Exercise: at which thickness of a film with (110) faces does the work function of Al2CoRu (P4/mmm) reach 4.894 eV, within 0.007 eV? Calculations with PBEsol in VASP 6.6.1 answer this. Runs are possible only at 4.1, 6.2, 8.2 and 10.3 Å.

The first run, at 8.2 Å, gives 4.866 eV. This is too low, and one run cannot show which way to go, so a second run is made at 6.2 Å. It gives 4.864 eV.

Moving this way made things worse. A run at 10.3 Å, on the other side, gives 4.890 eV. The result meets the target 4.894 eV within the tolerance, so no further run is needed.

The following table summarizes every run described above, in order.

<table>
<tr><th>thickness (Å)</th><th>work function (eV)</th></tr>
<tr><td>8.2</td><td>4.866</td></tr>
<tr><td>6.2</td><td>4.864</td></tr>
<tr><td>10.3</td><td>4.890</td></tr>
</table>